Task: tune the share of Ga replaced by B until GaAs (zinc blende) has a Young's modulus of 142.40 GPa, within 8.00 GPa. All runs are PET-OMAD-S in UPET 0.3.1. The available settings are limited to 0, 25, 50, 75 and 100 %, and the answer must be sought among these.

Run 1 at 0 % gives 94.09 GPa.

First run was at the edge of the available settings, and the value fell short. That leaves only settings on one side to try. Running 50 % next: 142.60 GPa.

Close enough to 142.40 GPa, so we're done.

Between the runs, interpolation gives about 49.8 % for exactly 142.40 GPa.